### Selection by formation energy within a set of crystals of space group P3m1 that contain tellurium

Among 12 crystals of space group P3m1 that contain tellurium, which one has a formation energy of −0.392 eV/atom? The tolerance is 0.020 eV/atom. Candidates are calculated one after another with SevenNet-l3i5 in SevenNet. The following table gives the mean atomic mass of all candidates. These values were available before the search.

\begin{tabular}{lr}
\hline
candidate & mean atomic mass (u) \\
\hline
MgZn2Te3 & 89.6 \\
Mg4TeSeS2 & 46.0 \\
Mn2Cd2Te3Se & 99.6 \\
Pb3TeSeS & 143.4 \\
ZnCdTe2 & 108.2 \\
ZnCuTe2 & 96.0 \\
Cd6TeS5 & 80.2 \\
ZnCd2HgTe4 & 125.1 \\
Mg2Mn2Te3Se & 77.5 \\
HgZnTe2 & 130.3 \\
ScCuTe2 & 90.9 \\
Zn2Hg2TeSe2S & 106.2 \\
\hline
\end{tabular}

The choice of candidates follows a trend seen in earlier results for crystals of space group P3m1 that contain tellurium. In these, a higher mean atomic mass usually comes with a higher formation energy. The first candidate is ScCuTe2. Its formation energy comes out as −0.776 eV/atom. The result falls short of the target. So we choose HgZnTe2, whose mean atomic mass is higher at 130.3 u. Its result is −0.298 eV/atom. From a linear estimate through the last two points, the target lies at a mean atomic mass of about 122.6 u. ZnCd2HgTe4, at 125.1 u, comes closest and returns −0.380 eV/atom. This crystal meets the requirement. The search ends after three runs.